Which of 9 crystals of space group P4/mbm reaches a transverse speed of sound of 4.171 km/s, within 0.070 km/s? To answer this, the transverse speed of sound is calculated with PBEsol in Quantum ESPRESSO, one candidate after another. The table below gives the volume per atom of the candidates, taken from earlier calculations.

```
candidate  volume per atom (Å³)
YB2C2                     9.955
LaB2C2                   11.328
ScB2C2                    8.851
Zr2TaSi2                 17.205
BaSe3                    25.999
SrZrO3                   13.737
Zr2WSi2                  16.661
Zr2NbSi2                 17.309
LiNbO3                   11.242
```

Previous results for crystals of space group P4/mbm suggest an opposing trend: where the volume per atom is larger, the transverse speed of sound is mostly lower, and the search draws on this.

The search begins with Zr2WSi2, whose transverse speed of sound comes out as 3.802 km/s.

Since this is too low, a crystal with a smaller volume per atom is taken next: SrZrO3, with a volume per atom of 13.737 Å³, which gives 4.165 km/s.

This is accordingly the crystal that the search set out to find.